**Selection from crystals that contain germanium by mean nearest-neighbour distance**

Among 11 crystals that contain germanium, one with a mean nearest-neighbour distance of 2.6686 Å, within 0.0200 Å, was to be found. Candidates were calculated one at a time with PBEsol in the unnamed plane-wave code.

The candidates are listed below together with their mean atomic mass, known from before.

```
candidate	structure	mean atomic mass (u)
Y4Pt4GeSn3	P-43m	130.4
PdPtSiGe	Pm	100.6
Pd3Ge	I4/mcm	98.0
Ti4SiGe3	Cm	54.7
GaGe2Sb3Te4Se4	Cm	100.5
Si5Ge2C5	Cm	28.8
Cd2Ge2As3P	C2	78.2
MoGe2	I4/mmm	80.4
Ge7C	Pmn2_1	65.1
Pd5Si3Ge2	C2/m	76.2
MnNi4Ge3	Im-3m	63.4
```

In the search, use was made of earlier results for crystals that contain germanium, which show that a larger mean nearest-neighbour distance is mostly found together with a higher mean atomic mass. The first candidate taken was MnNi4Ge3, and its mean nearest-neighbour distance came out as 2.4993 Å. To bring the result up, MoGe2 was taken next, as its mean atomic mass of 80.4 u is higher. It gave 2.6646 Å. This lies within the tolerance, and the search was stopped after two runs, with this crystal as the result.